The question is which of 12 films with (11-20) faces that contain selenium has an ionisation energy of 5.315 eV, within 0.050 eV. The ionisation energy is calculated with PBEsol in the unnamed plane-wave code, one candidate at a time. For reference, the table gives the mean nearest-neighbour distance of all candidates. The numbers are from earlier calculations.

```
candidate,crystal structure,film,mean nearest-neighbour distance (Å)
BeCdHgSe3(11-20),P3m1,8.1 Å,2.3969
Zn2BeTeSe2(11-20),P3m1,9.9 Å,2.3267
Hg2SeS(11-20),P3m1,8.5 Å,2.5076
MgZnSe2(11-20),–,"8 Å, Se at the surface",2.4317
Zn5Se2S3(11-20),R3m,3.9 Å,2.2633
GaCdSbSe(11-20),R3m,6.5 Å,2.5308
Pb5TeSeS3(11-20),R3m,8.6 Å,2.7844
Pb5Te3Se2(11-20),R-3m,4.5 Å,2.9154
ZnCdSe2(11-20),P3m1,8.2 Å,2.4491
Zn3Hg2SeS4(11-20),R3m,4.0 Å,2.3103
Cd2TeSe(11-20),P3m1,8.9 Å,2.6364
Mg2Zn2SeS3(11-20),P3m1,3.9 Å,2.3029
```

Among films with (11-20) faces that contain selenium, a larger mean nearest-neighbour distance usually goes with a lower ionisation energy. The search uses this to pick the next candidate.

1. The search starts with ZnCdSe2(11-20). The result is 5.832 eV.
2. This lies above the target. Next is Cd2TeSe(11-20), whose mean nearest-neighbour distance is larger, at 2.6364 Å. Its result is 5.585 eV.
3. The linear estimate for the mean nearest-neighbour distance is about 2.8411 Å. Of the remaining crystals, Pb5TeSeS3(11-20) is closest, at 2.7844 Å. The value is 4.691 eV.

Result: none found. The mean nearest-neighbour distance sought lies between 2.6364 Å and 2.7844 Å, judging by the search rule and the data gathered. Every candidate inside that window has already been tried. The best result belongs to Cd2TeSe(11-20), at 5.585 eV.